## Matching a wanted mean nearest-neighbour distance in Na3ClO (Pm-3m) by changing the biaxial strain in the (001) plane

At what biaxial strain in the (001) plane does Na3ClO (Pm-3m) reach a mean nearest-neighbour distance of 2.381 Å, to within 0.003 Å? I run r2SCAN calculations in the unnamed plane-wave code to answer that. I can run the calculations at -2, -1, 0, +1 and +2 % and at no other settings.

Starting at 0 %, I get a value of 2.418 Å. So far the value comes out too high. I choose −2 % next because stretching a crystal usually moves its atoms apart, and it gives 2.382 Å. This meets the target 2.381 Å within the tolerance, so no further runs are needed.